The aim is to find, among 9 crystals that contain sulfur, a crystal with a band gap of 2.868 eV, accepted within 0.070 eV. Each candidate is calculated separately with HSE06@PBE, using GPAW. The crystal structures used here were relaxed beforehand with r2SCAN.

Each candidate's mean atomic mass is already known. The table below lists these values.

```
candidate	structure	mean atomic mass (u)
Zn4Cd2Te3S3	Cm	80.4
Cd4TeSe2S	Pmm2	95.9
NbTlS3	Pnma	78.7
Cd3SeS2	R3	80.1
Li2GePbS4	I-42m	52.7
MgPbSeS	P-6m2	85.6
Ge8Te3Se2S3	C2/m	76.1
MgCd3S4	Pm	61.2
MgCdS2	R3m	50.2
```

Earlier results for crystals that contain sulfur show that those with a higher mean atomic mass mostly have a smaller band gap. The next candidate is chosen with this in mind.

The first candidate is NbTlS3, with a calculated band gap of 1.254 eV.

Because the value is too low, the search turns to MgCdS2, which has a lower mean atomic mass (50.2 u). The calculation gives 2.838 eV.

The search is complete after two runs, because this crystal matches the target within the tolerance.